This study identifies, by calculation, the biaxial strain in the (11-20) plane required for the band gap of ScInO3 (P3m1) to equal 2.797 eV within 0.005 eV. All runs use r2SCAN as implemented in GPAW. The settings considered here are limited to -2.4, -1.2, 0, +1.2 and +2.4 %.

The search begins at 0 %, where the value is 2.759 eV. With the result too low and only one point available, the trend cannot be inferred, so we also calculate at +2.4 %, obtaining 2.579 eV. The last step went the wrong way, so -1.2 %, on the other side, is tried next, returning 2.797 eV. With 2.797 eV at -1.2 %, the target is met after three runs.